Finding the share of Co replaced by Pt at which Co4Si3Ge (R3) reaches a given lattice parameter c

In this example, the share of Co replaced by Pt is sought at which the lattice parameter c of Co4Si3Ge (R3) reaches 7.775 Å, within 0.010 Å. The question is answered by calculations with CHGNet 0.3.0 in the chgnet package. For this question, the settings at which runs can be carried out are 0, 6.25, 12.5 and 25 %, and no others.

At 6.25 %, the first run gives 7.885 Å. This value is too high. From a single run it cannot be told in which direction to go, so a second run is made at 25 %. It gives 8.070 Å.

The last step went in the wrong direction, so the next run is made on the other side, at 0 %. It gives 7.777 Å. The difference from the target, 7.775 Å, is now within the tolerance, so the search can be ended.

The runs are collected in the following table in the order in which they were carried out.

| share replaced (%) | c (Å) |
|---|---|
| 6.25 | 7.885 |
| 25 | 8.070 |
| 0 | 7.777 |